Which of 13 crystals that contain magnesium has a Young's modulus of 66.7 GPa, within 5.0 GPa? The Young's modulus is calculated with MACE-MPA-0 in MACE 0.3.16, one candidate at a time. For each candidate, the formation energy is known from earlier work. The table collects these results.

```
candidate	structure	formation energy (eV/atom)
MgZnS2	R3m	-1.1021
CsMg4As2P	P4/mmm	-0.6331
MgHgPb2As4	I-4	0.0266
Mg2ZnCd2O5	Cm	-1.8587
CaMgAl4O8	F-43m	-3.0797
Mg2Ag5	C2/m	-0.1758
MgCd3Cu8	P-4m2	-0.0394
MgZnCd2O4	P-4m2	-1.6306
Mg2ZrHf2TiO10	Cm	-3.3546
CaMgSe2	C2/m	-1.5460
Mg4TiSnO8	F-43m	-2.6896
Mg3Te2S	I-4m2	-1.0391
MgCuO2	P3m1	-1.6644
```

Among crystals that contain magnesium, earlier results link a higher formation energy to a lower Young's modulus in most cases. This guides the search.

The search begins with MgZnCd2O4, which gives a Young's modulus of 77.7 GPa. This lies above the target. We therefore try MgZnS2, whose formation energy is higher, at -1.1021 eV/atom. Its result is 63.5 GPa. This is the crystal that was looked for. The search took two runs.